**Matching a target mean nearest-neighbour distance within a set of crystals that contain indium**

We want to find which of 10 crystals that contain indium has a mean nearest-neighbour distance of 2.768 Å, within 0.040 Å. We calculate the mean nearest-neighbour distance for one candidate at a time with PBEsol in VASP 6.6.1.

Each candidate comes with a known mean atomic mass, listed in the table below.

| candidate | structure | mean atomic mass (u) |
|---|---|---|
| Mg2In3As3 | P4mm | 77.2 |
| MgIn2Pb | P6_3/mmc | 115.3 |
| ScAl2InN4 | Cmmm | 33.7 |
| ScAlGa3InN6 | Cm | 40.0 |
| AlIn4AsP4 | Cm | 68.5 |
| Na2InAgF6 | Fm-3m | 38.3 |
| AlIn2N3 | Cm | 49.8 |
| InAgAu4 | P-6m2 | 168.4 |
| InSn | CsCl type | 116.8 |
| BaIn2P2 | P6_3/mmc | 85.8 |

Earlier results for crystals that contain indium show that those with a higher mean atomic mass mostly have a larger mean nearest-neighbour distance. I use this to guide the choice.

We start with Na2InAgF6, whose mean nearest-neighbour distance comes out at 2.301 Å. This is below the target, so we pick a crystal with a higher mean atomic mass next: BaIn2P2, with a mean atomic mass of 85.8 u. It gives 2.744 Å. This matches 2.768 Å within the tolerance, so the search ends here after two runs.